The task is to find, among 9 crystals that contain cadmium, one with a band gap of 0.4 eV, within 0.1 eV. Candidates are calculated one by one with PBE+D3 in CP2K. Structure relaxation was done separately, with PBE+D3(BJ).

The mean atomic mass is known for every candidate. It is given below:

```
candidate          mean atomic mass (u)
CdCu2Sn3O6 (P4mm)                 57.64
CdO (rock salt)                   64.20
ZnCdBr4 (C2/m)                    82.90
CdBiClO2 (P2_1/m)                 77.77
CdPb3O4 (P4mm)                    99.75
Cd2Au2O5 (P-3m1)                  77.64
CdSn3O4 (P4mm)                    66.57
CdHgH3F (Amm2)                    55.84
Mg3CdO4 (P4mm)                    31.17
```

Earlier results for crystals that contain cadmium show that a higher mean atomic mass mostly goes with a larger band gap. This guides the choice among these candidates.

The search begins with CdO. The result is 0.0 eV. Too low. Next comes CdSn3O4, whose mean atomic mass is higher at 66.57 u. Its result is 0.4 eV. The result matches the target within the tolerance. The search ends with this crystal after two runs.